**Screening crystals that contain hafnium for a target effective electron mass**

The question is which of 10 crystals that contain hafnium reaches an effective electron mass of 2.28 mₑ, within 0.07 mₑ. We answer it by calculating one candidate after the other with GLLB-SC in GPAW. The crystal structures used here had been relaxed beforehand with PBEsol. The minimum direct gap of each candidate is known from earlier calculations and is listed below.

| candidate | structure | minimum direct gap (eV) |
|---|---|---|
| Zr3HfO8 | Pmm2 | 7.37 |
| ZrHf3O8 | Pmm2 | 7.70 |
| ZrHf3O8 | I-42m | 7.64 |
| HfO2 | Pca2_1 | 7.78 |
| Ba2HfTiO6 | Amm2 | 5.19 |
| ZrHfTi2S8 | Pm | 1.22 |
| HfSnO4 | Pmc2_1 | 5.44 |
| HfSiGe2O8 | Cmmm | 4.49 |
| HfO2 | I4_1/amd | 7.84 |
| HfSiO4 | Cmmm | 4.54 |

Earlier results for crystals that contain hafnium show that those with a larger minimum direct gap mostly have a larger effective electron mass. We use this to guide the choice.

We begin with HfSiGe2O8, for which the calculation gives 0.37 mₑ.

The result is below the target. We therefore try HfO2 (Pca2_1), with a larger minimum direct gap of 7.78 eV, and obtain 2.26 mₑ.

This value is within the tolerance, so this crystal is the one we wanted.